**Search over biaxial strain in the (0001) plane for the target mean nearest-neighbour distance of AlNi2SbO6 (R3)**

Objective: find the biaxial strain in the (0001) plane at which the mean nearest-neighbour distance of AlNi2SbO6 (R3) reaches 1.955 Å, within 0.001 Å. Method: PET-OMat-S calculations in UPET. Runs are available only at the following settings: -1, 0, +1 and +2 %.

Starting at 0 %, the calculation gives 1.963 Å.

Stretching a crystal usually moves its atoms apart. With the value too high, this points to -1 % as the next setting. Result: 1.955 Å. This is within tolerance of the target, and the search ends.